### Finding the share of O replaced by F that gives CsCuO (Cmcm) a chosen lattice parameter a

For CsCuO (Cmcm), the task is to find the share of O replaced by F at which the lattice parameter a equals 6.0542 Å to within 0.0040 Å. The runs below are MACE-MPA-0 calculations done in MACE. The runs can only be made at the following settings: 0, 8.33, 12.5 and 25 %.

The first run, at 0 %, gives 6.0068 Å. The first run used a setting at one end of the range, and its value came out too low. Only settings on one side remain, so the next run uses 8.33 %. It gives 6.0425 Å.

From the last two runs, a linear estimate gives about 11.1 %. The run at 12.5 %, the nearest setting available, yields 6.0552 Å. This is within the tolerance, so the search ends after three runs.